# Identification of a crystal of prescribed density among crystals that contain oxygen

The task is to find, among 10 crystals that contain oxygen, one whose density equals 2.245 g/cm³ within 0.100 g/cm³. Each candidate is calculated in turn with VASP at the r2SCAN+D4 level. The mean atomic mass of each candidate is already known and is listed below.

\begin{tabular}{lrr}
\hline
candidate & structure & mean atomic mass (u) \\
\hline
BaMgO2 & P4/mmm & 48.41 \\
Zn2GaIn3O8 & R-3m & 48.07 \\
CsBiO3 & cubic perovskite & 77.98 \\
In2O & Pn-3m & 81.88 \\
GaAgO2 & R-3m & 52.40 \\
Sb2O3 & Fd-3m & 58.30 \\
Ba3MgO4 & Pm-3m & 62.54 \\
NaHO & P2\_1/m & 13.33 \\
MgHgO2 & P3m1 & 64.22 \\
BaO & rock salt & 76.66 \\
\hline
\end{tabular}

For crystals that contain oxygen, a higher density has mostly been found together with a higher mean atomic mass in earlier results, and candidates are chosen on this basis.

Starting with CsBiO3, the result is 7.984 g/cm³.

The value exceeds the target. Next, NaHO is chosen for its lower mean atomic mass (13.33 u), and 2.176 g/cm³ is obtained.

This crystal is accordingly taken as the one that was looked for, and no further crystals are examined.